Among 10 crystals of space group F-43m, we look for a volume per atom of 19.990 Å³ within 0.300 Å³, calculating one candidate after another with PBEsol in GPAW.

For every candidate, the mean atomic mass is known beforehand and given below.

```
candidate,mean atomic mass (u)
LiGaInPt,97
SrFePbBiO6,66
AlCuAgPt,98
AlMo4Se8,80
NiAu2Sn,143
SrCaScReO6,45
TiNbCo4,63
KBaNbPbO6,57
LiInAuSn,109
MnNiRhGe,72
```

The choice is guided by earlier results for crystals of space group F-43m: where the mean atomic mass is higher, the volume per atom is mostly larger as well. The first result, for KBaNbPbO6, is 14.111 Å³. Since the value is below the target, we turn to LiInAuSn, with a higher mean atomic mass of 109 u. It returns 19.946 Å³. The result is close enough to 19.990 Å³, and this crystal completes the search.